We wanted to find the biaxial strain in the (0001) plane at which CoNi2Si6 (P-3m1) had a density of 4.954 g/cm³, give or take 0.010 g/cm³. For that we ran PET-MAD-S 1.6 in UPET 0.3.1. Only the settings -1.5, -0.75, 0, +0.75 and +1.5 % are admissible for the calculations.

To begin with we ran at -1.5 %, and the result was 5.114 g/cm³. At this point the value was too high. We knew that stretching a crystal usually lowers its density, so we moved to -0.75 %, which gave 5.061 g/cm³. A straight line through the last two runs reached the target at about +0.76 %. The nearest setting available was +0.75 %, and it gave 4.956 g/cm³. This was close enough to 4.954 g/cm³, so no further runs were needed.